This section describes a search among 11 crystals that contain chlorine for one whose electronic permittivity equals 4.55, within 0.10. Each candidate is calculated individually with r2SCAN in the unnamed plane-wave code.

Earlier calculations provide the minimum direct gap for every candidate, as summarised in the following table.

```
candidate  structure  minimum direct gap (eV)
Ag3Br2Cl       P-3m1                      1.6
SrCl2       fluorite                      6.0
Rb2SnCl6       Fm-3m                      3.1
AgCl       rock salt                      3.6
RbCl       rock salt                      5.6
K2Na3Cl5      I4/mmm                      5.6
PbClF         P4/nmm                      3.9
KCl        rock salt                      5.8
Ca4ClF7           Pm                      6.6
Tl2ICl        P4/mmm                      2.1
K4BrCl3         R-3m                      5.2
```

The selection of candidates is guided by earlier results for crystals that contain chlorine, in which a larger minimum direct gap mostly goes with a lower electronic permittivity. Starting with PbClF, the result obtained is 4.29. As the result is too low, a candidate with a smaller minimum direct gap is taken next. For AgCl (3.6 eV), the calculation gives 4.52. With this result the search is complete after two runs. The crystal matches 4.55 within the tolerance.